The thickness of a film with (110) faces required for the electron affinity of MgSiN2 (I-42d) to reach 2.80 eV, within a tolerance of 0.02 eV, is located by a series of r2SCAN runs in VASP. All calculations were carried out on structures previously relaxed with PBE. The search was confined to the discrete settings 4.9, 6.5, 8.2 and 9.8 Å.

The search is started at 9.8 Å, where 2.47 eV is obtained. The value from the first run at an extreme setting was found to be too low, which left settings on one side only. 6.5 Å was taken next and gave 2.66 eV. The direction is confirmed but the distance is too short, so the next run is placed at 4.9 Å. It results in 2.80 eV. This result is within the tolerance, so the search was concluded.